Calculations with DD-PBE0 in VASP are used to find a suitable pressure for Ca3HfTiO7 (I4mm). The target is a minimum direct gap of 4.09 eV. The tolerance is 0.01 eV. The calculations start from structures that had already been relaxed with r2SCAN. The available settings are limited to 0, 4, 8, 12 and 16 GPa.

Run one uses 0 GPa. It yields 3.97 eV. With 8 GPa, the second run gives 4.09 eV. It is chosen because the first run, made at the end of the range, gave a value that is too low. Only one side of the range was left to search. The result matches the target of 4.09 eV within the tolerance. No further runs are needed.